This section looks for the thickness of a film with (10-10) faces at which Pd2Si (P-62m) has a mean nearest-neighbour distance of 2.438 Å. A deviation of 0.002 Å is allowed. The calculations use PET-MAD-S 1.6 in UPET 0.3.1. Runs are possible only at the following settings: 5.6, 11.2, 16.8 and 22.4 Å.

At 22.4 Å, the first run gives 2.443 Å. A value above the target at the end of the range leaves only one direction open. The run with 16.8 Å comes next and gives 2.438 Å. This value is close enough to 2.438 Å. No further runs are needed.